At which biaxial strain in the (001) plane does the density of Ti2NbVO8 (Cm) reach 4.195 g/cm³, within 0.010 g/cm³? We answer this with PBEsol calculations in VASP 6.6.1. Runs are only possible at the settings -2, -1, 0, +1 and +2 %.

The search begins at 0 %, with a result of 4.175 g/cm³.

So far the result is too low. It is known that stretching a crystal usually lowers its density, so −2 % is the next setting to try. It gives 4.272 g/cm³.

The target is bracketed by −2 % and 0 %. Running at −1 % yields 4.224 g/cm³.

Between −1 % and 0 % there is no further setting, and the target 4.195 g/cm³ lies between their results. Neither is within the tolerance. The closest result is 4.175 g/cm³, from 0 %. Interpolating linearly, the target would be met at about −0.4 %.